# Setting the density of TiVMoN3 (Imm2) through the choice of pressure

At which pressure does the density of TiVMoN3 (Imm2) reach 7.112 g/cm³, within 0.010 g/cm³? r2SCAN calculations in VASP answer this. You can run the calculation at 0, 3, 6 and 9 GPa, but at no other setting.

Starting point: 6 GPa, giving 7.053 g/cm³.

The value so far is too low. Since pressure raises the density, the next setting is 9 GPa, which gives 7.115 g/cm³. That meets the target 7.112 g/cm³ within the tolerance. Search complete after two runs.